This search asks which strain along [001] under uniaxial stress gives ZrGeTe (P4/nmm) a maximum zone-centre phonon frequency without LO shift of 239.45 cm⁻¹, with a tolerance of 0.80 cm⁻¹. The answer comes from a series of calculations with LDA in CP2K. Only -2.4, -1.2, 0, +1.2 and +2.4 % are available as settings for the runs, and any answer must be chosen from among them.

A first run at 0 % gives us 242.11 cm⁻¹.
The value is above the target. Since one run does not show the direction, we try +2.4 % next and get 237.02 cm⁻¹.
From a linear estimate based on the latest two runs, the target should be reached at about +1.3 %. We choose +1.2 % as the nearest setting and obtain 239.03 cm⁻¹.
That is close enough to 239.45 cm⁻¹, so the answer is +1.2 %, where the value is 239.03 cm⁻¹. Altogether we needed three runs.

The table below lists every run described above, in the order in which we carried them out.

```json
[
  {"strain (%)": 0, "max. phonon at Γ, no LO shift (cm⁻¹)": 242.11},
  {"strain (%)": 2.4, "max. phonon at Γ, no LO shift (cm⁻¹)": 237.02},
  {"strain (%)": 1.2, "max. phonon at Γ, no LO shift (cm⁻¹)": 239.03}
]
```